### Selecting among crystals that contain tin by maximum zone-centre phonon frequency without LO shift

Among 12 crystals that contain tin, we seek one whose maximum zone-centre phonon frequency without LO shift is 694.53 cm⁻¹ within 20.00 cm⁻¹, calculating candidates one by one with MACE-MPA-0 in MACE 0.3.16. The table below lists the bulk modulus of every candidate, taken from earlier calculations.

```
candidate    structure  bulk modulus (GPa)
Sn2Pb2Te3Se     P4/mmm                  39
ZnSnSe2           R-3m                  57
Ge7SnPb4            Cm                  37
Si2GeSnO8         Cmm2                 229
CuSnO2              Pm                  79
Mg4GeSnO8         P3m1                 103
AgAuPd2Sn         P3m1                  89
Mg3CdSn2O8        Imm2                 128
Hf3SnS8             P2                  69
Fe3W3Sn2         P-6m2                 137
Ba4Zr3SnO12     P4/mmm                 144
Cu4AgSn             C2                 109
```

Within crystals that contain tin, those with a higher bulk modulus have mostly shown a higher maximum zone-centre phonon frequency without LO shift in earlier results, and the selection follows this rule. For ZnSnSe2, the first candidate, the result is 141.62 cm⁻¹. The next candidate, Ba4Zr3SnO12, has a higher bulk modulus of 144 GPa, chosen because the last result was too low. Its result is 706.08 cm⁻¹. This crystal meets the target of 694.53 cm⁻¹, so the search ends after two runs.